The task is to find, among 8 crystals that contain niobium, a crystal with a maximum zone-centre phonon frequency without LO shift of 237.5 cm⁻¹ within 20.0 cm⁻¹. We use PBEsol in VASP 6.6.1 and treat the candidates one by one. The starting point is the mean nearest-neighbour distance of each candidate, which earlier calculations supply as follows.

```
candidate  structure  mean nearest-neighbour distance (Å)
KNbO3            R3m                                2.072
NbAlPb2O6       Amm2                                2.044
Nb6BiSb         Pm-3                                2.692
NbW2       CdI2 type                                2.756
K2NbBiO6       Fm-3m                                2.169
TaNbRu2      Heusler                                2.718
Ca2NbAlO6      Fm-3m                                2.047
NbAl2         P6/mmm                                2.647
```

The choice of the next candidate follows a trend seen in earlier results for crystals that contain niobium: a larger mean nearest-neighbour distance mostly comes with a lower maximum zone-centre phonon frequency without LO shift. We take K2NbBiO6 first and obtain a maximum zone-centre phonon frequency without LO shift of 801.4 cm⁻¹. Since the result exceeds the target, the next candidate has a larger mean nearest-neighbour distance. We take NbW2 (2.756 Å) and find 241.6 cm⁻¹. This is the crystal the search looks for, and the search ends after two runs.